The aim is to find the share of Se replaced by S for which La2Se2O (P2_1/c) has a density of 5.566 g/cm³, to within 0.040 g/cm³. Calculations with PBEsol, carried out in VASP, serve this purpose. Calculations can be performed only at the following settings: 0, 12.5, 62.5, 87.5 and 100 %.

The search begins at 100 %, where the result is 5.432 g/cm³. At the limit of the range the value obtained was lower than required. The search therefore moves inward to 62.5 %, for which the calculation gives 5.761 g/cm³. A straight line through the last two runs reaches the target at about 85 %. The nearest available setting is 87.5 %, which gives 5.541 g/cm³. With this result the target of 5.566 g/cm³ is met within the tolerance, and the search is complete.